Calculations with bond-order, run in LAMMPS, are used here to find the pressure that brings the lattice parameter a of ZnCdTe2 (P3m1) to 4.4412 Å within 0.0090 Å. The search is confined to 0, 1.5, 3 and 6 GPa, as these are the only settings at which runs can be made.

A first calculation is made at 6 GPa. It returns 4.2645 Å. It is well established that pressure usually shortens the lattice parameters. Given that the current value is too low, 1.5 GPa is the natural next choice, and it yields 4.3837 Å. A straight line through the last two runs reaches the target at about -0.7 GPa. The nearest available setting is 0 GPa, which gives 4.4461 Å. Done: 0 GPa gives 4.4461 Å, which meets the target after three runs.